### Which of the crystals that contain tin has the required band gap

This search covers 12 crystals that contain tin. The goal is a band gap of 1.626 eV within 0.090 eV, and candidates are calculated one after another using r2SCAN+D3(BJ) in GPAW 26.7.0. The structures used here were first relaxed with PBE+D3(BJ). The tabulated values were then calculated on those fixed structures.

The table below gives the known mean atomic mass of each candidate.

```
candidate  structure  mean atomic mass (u)
SnS2          P6_3mc                    61
Mg2SnPbO4       I4mm                    55
ZnCd2SnO4       Amm2                    59
GeSn3O8         P2/m                    46
Ca2CdSnF8       P4mm                    39
GeSnSe2S2       P2/m                    69
SnSe2      CdI2 type                    92
GeSnS4          P2/m                    53
SnS2           I-42d                    61
Sn2I3Br         P3m1                   116
Ca2SnPbF8       P4mm                    47
MgSn2PbO4       I4mm                    67
```

In earlier results for crystals that contain tin, candidates with a higher mean atomic mass mostly showed a smaller band gap. That trend guides the selection here.

1. Run 1: GeSnSe2S2, giving 0.311 eV.
2. Since the value is too low, the next choice is GeSn3O8, whose mean atomic mass of 46 u is lower. It yields 2.379 eV.
3. To bring the value down toward the target, we try a higher mean atomic mass. SnS2 (P6_3mc), at 61 u, gives 1.374 eV.
4. Too low. We move to a crystal with a lower mean atomic mass, namely Mg2SnPbO4 (55 u), which gives 1.581 eV.

That result is within the tolerance, so this crystal is the one sought.